Adjusting the pressure to reach a target change in volume per atom in SrSc2NbO6 (R32)

At which pressure does the change in volume per atom of SrSc2NbO6 (R32) reach −4.367 %? We allow a tolerance of 0.200 % and find the answer with PBEsol calculations in Quantum ESPRESSO 7.5. The settings available to us are limited to 1.5, 3, 4.5 and 6 GPa, so the search has to stay within these values.

To start, we run the calculation at 4.5 GPa. It gives −3.401 %. We are too high so far. A single run does not show which way to go, so a second run at 3 GPa is needed. It gives −2.352 %. A straight line through the last two runs reaches the target at about 5.9 GPa. The nearest setting available is 6 GPa, and it gives −4.385 %. Because this is within the tolerance, the search is finished after three runs.